This section shows how the pressure needed for a lattice parameter c of 17.110 Å in Ag2PSe (R-3m) can be found by calculation. We accept a deviation of 0.030 Å and use PBE in SIESTA. It should be kept in mind that runs are possible at 0, 2.5, 5 and 7.5 GPa and at no other settings.

At 0 GPa, the calculated value is 17.346 Å.

The value so far is too high. We know that pressure usually shortens the lattice parameters, so the next setting to try is 5 GPa. It gives 16.914 Å.

A straight line through the last two results reaches the target at about 2.7 GPa. The nearest available setting is 2.5 GPa, which gives 17.117 Å.

Since this value is close enough to the target of 17.110 Å, the search is complete. It took three runs.